I am looking for the biaxial strain in the (0001) plane at which the volume per atom of AlGa5As6 (R3) comes to 23.119 Å³ (within 0.070 Å³), using PBEsol in the unnamed code. Runs are possible only at 0, +1.2, +2.4 and +3.6 %, so the answer has to come from these settings.

At 0 % I get 22.677 Å³.

The value so far was too low. Since stretching a crystal usually gives it more volume, I moved to +1.2 %, on the side this points to, and obtained 23.119 Å³.

With that, the target of 23.119 Å³ is met within the tolerance, after two runs in total.